Among 8 point defects in crystals that contain yttrium, one with a defect formation energy of 8.18 eV, within 0.20 eV, is sought. Candidates are calculated one at a time with PET-OMat-S in UPET 0.3.1. The outward shift of the neighbours of each candidate, known from earlier calculations, is listed below.

| candidate | crystal structure | defect | mean outward shift of neighbours (Å) |
|---|---|---|---|
| Y2ScInN4 | R3m | Y vacancy (site 1 of 2), cell of 31 atoms | 0.1 |
| YSc5N6 | C2/m | Sc vacancy (site 1 of 3), cell of 23 atoms | 0.2 |
| YSc2N3 | P-3m1 | Sc vacancy (site 2 of 3), cell of 35 atoms | 0.2 |
| Y2ScAlN4 | R3m | Sc vacancy (site 2 of 2), cell of 47 atoms | 0.2 |
| YAl3 | P6_3/mmc | Al vacancy, cell of 23 atoms | 0.0 |
| Y2Al2GaInN6 | P1 | In-on-Y antisite (site 1 of 2), cell of 36 atoms | -0.1 |
| Y2MgTe4 | P-6m2 | Te vacancy (4-fold site), cell of 27 atoms | -0.3 |
| YNiSb | half-Heusler | Ni-on-Sb antisite, cell of 24 atoms | 0.1 |

In point defects in crystals that contain yttrium, as earlier results show, the defect formation energy mostly rises with the outward shift of the neighbours, being higher where the outward shift of the neighbours is larger, and the choice follows this. For the Sc vacancy in Y2ScAlN4, the first candidate, the defect formation energy comes out as 8.52 eV. Too high. Moving to a smaller outward shift of the neighbours, the next candidate is the Y vacancy in Y2ScInN4 (0.1 Å), which gives 8.16 eV. With this value inside the tolerance, the search is complete after two runs.